At which strain along [1-100] under uniaxial stress does the volume per atom of AlIn5AsP5 (P3m1) reach 25.99 Å³, within 0.01 Å³? This is answered with GFN1-xTB calculations in tblite 0.8.0. Calculations can be carried out only at the following settings: 0, +0.8, +1.6 and +2.4 %.

Starting at 0 %, the result is 25.77 Å³. Because stretching a crystal usually gives it more volume, a value that is too low indicates which side to search next. The choice is +0.8 %, giving 25.84 Å³. Drawing a straight line through the last two results points to about +2.51 %. At +2.4 %, the nearest setting available, the result is 25.99 Å³. The target of 25.99 Å³ is met at +2.4 %, with 25.99 Å³, after three runs.

Below, each run described above appears in the sequence in which it was performed.

| strain (%) | volume per atom (Å³) |
|---|---|
| 0 | 25.77 |
| 0.8 | 25.84 |
| 2.4 | 25.99 |